## Finding the share of O replaced by S that gives Na2O (antifluorite) a wanted Debye temperature

The task is to find the share of O replaced by S at which the Debye temperature of Na2O (antifluorite) reaches 336.37 K, within 7.00 K. We answer it with PET-OMAD-S calculations in UPET. Calculations are available only at 0, 25, 75 and 100 %, so the answer has to be chosen from among these settings.

Starting at 25 %, the result is 425.27 K.

Since the result is too high and a single point gives no direction, a second run at 100 % is needed. It yields 339.12 K. This meets the target of 336.37 K within the tolerance, which ends the search.